Which of the 12 films that contain arsenic has an electron affinity of 3.960 eV, within 0.050 eV? We calculate the electron affinity of one candidate after another with PBEsol+D3(BJ) in GPAW. Before these calculations, the structures were relaxed with PBE, which is not the method used for the values themselves.

Earlier calculations provide the band gap for each of the candidates, which we collect in the table below.

\begin{tabular}{lrrr}
\hline
candidate & crystal structure & film & band gap (eV) \\
\hline
Al2Ga3As3P2(100) & Imm2 & 6.0 Å & 0.373 \\
AlIn2As2P(010) & Cm & 8.4 Å & 1.303 \\
BAs(110) & zinc blende & 20.4 Å & 0.252 \\
HgGeAsN(11-20) & P3m1 & 3.9 Å & 1.611 \\
Ga3As2N(100) & Imm2 & 7.6 Å & 1.170 \\
Ga3BiAs2(100) & I-4m2 & 4.2 Å & 0.622 \\
Ga2InSb2As(11-20) & P3m1 & 8.8 Å & 0.740 \\
Al2SbAs(11-20) & R3m & 4.2 Å & 1.670 \\
In2SbAs(11-20) & P3m1 & 9.0 Å & 0.859 \\
AlBAs2(11-20) & R3m & 13.0 Å & 0.210 \\
Al2InAs3(010) & Imm2 & 18.7 Å & 0.784 \\
Al3Ga2As3P2(100) & Imm2 & 8.0 Å & 1.167 \\
\hline
\end{tabular}

Within films that contain arsenic, those with a larger band gap have in earlier results mostly shown a smaller electron affinity, so the band gap serves as a guide when choosing among the candidates. Al2InAs3(010) is calculated first, and its electron affinity is 4.346 eV. That is too high, so the next candidate should have a larger band gap: AlIn2As2P(010), with 1.303 eV, which gives 3.847 eV. A straight line through the last two results puts the target at a band gap of about 1.185 eV. Of the candidates left, Ga3As2N(100) comes nearest with 1.170 eV, and it gives 4.082 eV. After three runs, the search stops without finding the crystal it was meant to find. The rule behind the search and the values obtained so far place the wanted band gap between 1.170 eV and 1.303 eV, but no remaining candidate has a band gap in that range. Of the crystals computed, AlIn2As2P(010) came closest, with 3.847 eV.